# Strain along [001] under uniaxial stress and the mean nearest-neighbour distance of Ga3InSb4 (Pm)

Calculations with PBE in SIESTA show at which strain along [001] under uniaxial stress the mean nearest-neighbour distance of Ga3InSb4 (Pm) comes to 2.7153 Å, within 0.0020 Å. Only the settings -4.5, -3, -1.5 and 0 % are available for runs.

The search begins at 0 %, with a result of 2.7245 Å. The current result is too high. Because stretching a crystal usually moves its atoms apart, the search turned to −3 %, which gave 2.7034 Å. By a linear estimate from the last two runs, the target lies near −1.3 %. The closest setting is −1.5 %. Its result is 2.7152 Å. This is within the tolerance, and the search ends.